We want the share of Rh replaced by Al at which the Young's modulus of ScRh3 (Cu3Au type) reaches 218.3 GPa, within 3.0 GPa. PBEsol calculations in VASP 6.6.1 answer this. We restrict the search to the settings we can compute, which are 0, 33.3, 83.3 and 100 %.

At 83.3 % the calculation gives 180.4 GPa. We fall short of the target. A second run at 100 % shows the direction. It gives 177.7 GPa. This moves away from the target. So the next run uses 33.3 %, in the opposite direction. It yields 219.5 GPa. This is close enough. We end the search here. Between the runs, exactly 218.3 GPa lies at about 34.8 %.